For InBiSb4Te3Se6 (single layer), the biaxial strain in its plane is sought at which the band gap equals 0.55 eV, with a tolerance of 0.01 eV. The values are obtained from calculations with PBEsol in GPAW. Only the settings 0, +1.2, +2.4 and +4.8 % are accessible to calculation.

The starting point is 0 %, which gives 0.64 eV. Because the initial run employed an extreme setting and its result exceeded the target, the search can continue in one direction only. The setting +1.2 % is taken next and yields 0.63 eV. Although the previous step moved toward the target, it fell short. The search continues further at +2.4 %, which yields 0.62 eV. The direction of the last step was correct, but its size was insufficient, so a run at +4.8 %, beyond the previous setting, follows. It gives 0.55 eV. With this result the target of 0.55 eV is met within the tolerance, and the search is complete.